Let us find, among 9 crystals of space group I4/mmm that contain palladium, one whose density is 9.2 g/cm³ within 0.3 g/cm³. We calculate the candidates one by one with MACE-MPA-0 in MACE 0.3.16. To guide the choice, we use the mean atomic mass, which is known for all candidates:

| candidate | mean atomic mass (u) |
|---|---|
| Ti2Pd | 67.38 |
| YPd2Si2 | 71.58 |
| Au2Pd | 166.79 |
| K2PdF4 | 37.23 |
| BaPd2P2 | 82.42 |
| TaPd3 | 125.05 |
| VPd3 | 92.55 |
| NbPd3 | 103.04 |
| AlPd8 | 97.59 |

For crystals of space group I4/mmm that contain palladium, earlier results show the mean atomic mass and the density mostly rising together, so a higher mean atomic mass suggests a higher density. That guides our choice. The first candidate is VPd3. Its density comes out as 10.4 g/cm³. Too high a result points to a lower mean atomic mass, and YPd2Si2, at 71.58 u, is calculated next, yielding 6.9 g/cm³. The last two results define a straight line that meets the target at a mean atomic mass of around 85.36 u. The nearest remaining crystal is BaPd2P2 (82.42 u), which gives 7.1 g/cm³. The search ends without finding a suitable crystal. By our rule and the values computed so far, the mean atomic mass should lie between 82.42 u and 92.55 u, yet none of the remaining candidates falls there. The closest result was for VPd3, which gave 10.4 g/cm³.